Here the task is to tune the strain along [100] under uniaxial stress until the density of Zr2TiTaSi4 (Pm) is 6.558 g/cm³, within 0.005 g/cm³. The runs are done with PET-OMat-S in UPET 0.3.1. The available runs cover 0, +1, +2 and +3 %, and no other settings.

The calculation at 0 % comes out at 6.623 g/cm³. We move to +1 %, since the value so far is too high and stretching a crystal usually lowers its density. This run gives 6.592 g/cm³. Fitting a straight line through the last two runs gives about +2.1 % for the target. The next run is therefore at +2 %, the nearest available setting, and gives 6.560 g/cm³. This is within the tolerance, so the search ends here.